The task is to find which of 8 crystals of space group P-6m2 that contain fluorine has a minimum direct gap of 2.489 eV, within 0.040 eV. The minimum direct gap is calculated one candidate at a time with LDA in VASP.

Here is the formation energy of each candidate, taken from earlier calculations:

| candidate | formation energy (eV/atom) |
|---|---|
| NaZnCO3F | -1.95 |
| MgCdPF | -1.19 |
| La2BrNF2 | -2.99 |
| RbZnCO3F | -1.89 |
| Sc2BrNF2 | -2.84 |
| Y2BrNF2 | -3.03 |
| KCdCO3F | -1.98 |
| KZnCO3F | -1.95 |

A helpful pattern from earlier work on crystals of space group P-6m2 that contain fluorine is that those with a higher formation energy mostly have a smaller minimum direct gap. We can use that to decide which candidate to try.

The search begins with NaZnCO3F. Its minimum direct gap is 2.108 eV. The result is below the target. I therefore moved to a crystal with a lower formation energy, namely Sc2BrNF2 (-2.84 eV/atom), which gives 1.905 eV. The result for Sc2BrNF2 moved away from the target, against the rule of thumb, so the formation energy is not all that counts. The search goes on. Since the value falls short, the next candidate is Y2BrNF2, whose formation energy of -3.03 eV/atom is lower. The result is 2.481 eV. Y2BrNF2 meets the target with 2.481 eV, after three runs.